### Crystals that contain oxygen and their maximum zone-centre phonon frequencies without LO shift: finding the one we needed

Among 13 crystals that contain oxygen, we looked for a crystal whose maximum zone-centre phonon frequency without LO shift came to 757.3 cm⁻¹, to within 10.0 cm⁻¹, running MACE-MPA-0 in MACE for one candidate at a time. Here is the mean nearest-neighbour distance for each candidate, as known from earlier calculations.

| candidate | structure | mean nearest-neighbour distance (Å) |
|---|---|---|
| Mn3RuO8 | Pm | 1.94 |
| NaLi7O4 | R-3m | 1.87 |
| LaLuAl2O6 | I-42m | 2.00 |
| SrAl2SnO6 | P4/mmm | 2.03 |
| Cs2NbSbO6 | P4/mmm | 2.25 |
| LaYSc2O6 | R32 | 2.13 |
| Li4TaSbO6 | C2 | 2.07 |
| ScAlIn2O6 | P-6m2 | 2.02 |
| MgBe3O4 | Pm | 1.68 |
| HfTi2VO8 | P2 | 1.90 |
| SrRu2PbO6 | Amm2 | 2.13 |
| Sc3GaO | Pm-3m | 2.37 |
| Sr2ZrNbO6 | P4/m | 2.18 |

Earlier work on crystals that contain oxygen had shown that a larger mean nearest-neighbour distance mostly meant a lower maximum zone-centre phonon frequency without LO shift, so we chose accordingly. We started with LaYSc2O6, which gave 663.7 cm⁻¹. To bring the value up, the next pick had a smaller mean nearest-neighbour distance. It was LaLuAl2O6, whose mean nearest-neighbour distance was 2.00 Å, and the result was 748.1 cm⁻¹. That matched the target of 757.3 cm⁻¹, and the search ended after two runs.